The question is which strain along [100] under uniaxial stress gives HfO2 (Pca2_1) a density of 10.33 g/cm³, to within 0.01 g/cm³. I answered it with optPBE-vdW calculations in VASP. Runs are only available at -0.5, 0, +0.5 and +1 %.

Starting at 0 %: 10.30 g/cm³. The value is too low, and since stretching a crystal usually lowers its density, the next run uses −0.5 %. It gives 10.33 g/cm³. That is close enough, so the search stops after two runs.